For Al4C3 (R-3m), which strain along [0001] under uniaxial stress gives a maximum zone-centre phonon frequency without LO shift of 843.0 cm⁻¹, within 3.0 cm⁻¹? We answer this with calculations in Quantum ESPRESSO, using PBEsol. Calculations can be run only at the following settings: 0, +0.75, +1.5 and +2.25 %.

The first run, at 0 %, gives 860.9 cm⁻¹. With the first setting already at the limit of the range and its result too high, every remaining candidate lies on one side. Next in line is +1.5 %, with a result of 826.3 cm⁻¹.

A straight line through the last two runs reaches the target at about +0.78 %. The nearest available setting is +0.75 %, which gives 843.5 cm⁻¹. The result falls within the tolerance, so no further runs are needed. In all, three runs were made.